We search 12 crystals that contain phosphorus for one with a Debye temperature of 243 K, within 10 K, and calculate the Debye temperature with PET-MAD-S 1.6 in UPET for one candidate at a time.

Earlier calculations provide the volume per atom of each candidate, listed below.

| candidate | structure | volume per atom (Å³) |
|---|---|---|
| Ga2PN | P-4m2 | 15.467 |
| CuSnPF | P4/mmm | 17.382 |
| In3As2P | Imm2 | 27.482 |
| K4HgAsP | R3m | 36.782 |
| AlIn3Sb2P2 | Amm2 | 28.637 |
| Li4Zn4Sb3P | P-43m | 19.664 |
| CaCd2P2 | P-3m1 | 22.439 |
| LaPb2PS6 | C2/m | 24.058 |
| Li2LaYCu4P4 | P-3m1 | 15.564 |
| BPO4 | I-4 | 10.570 |
| Ga2In2SbAs2P | Pm | 26.240 |
| Al3As2P | P3m1 | 22.098 |

For crystals that contain phosphorus, earlier results show that the Debye temperature mostly falls as the volume per atom rises, with a larger volume per atom giving a lower Debye temperature. This steers the search.

For Li2LaYCu4P4, the first candidate, we get 401 K.

The result is too high, so we move to a crystal with a larger volume per atom: Al3As2P, with 22.098 Å³. It gives 422 K.

For Al3As2P, the value moves the wrong way despite its volume per atom. So volume per atom is not the only factor, and the search continues. To bring the value down, we take AlIn3Sb2P2, a crystal with a larger volume per atom of 28.637 Å³. The result is 250 K.

With this result the crystal matches 243 K, and the search stops after three runs.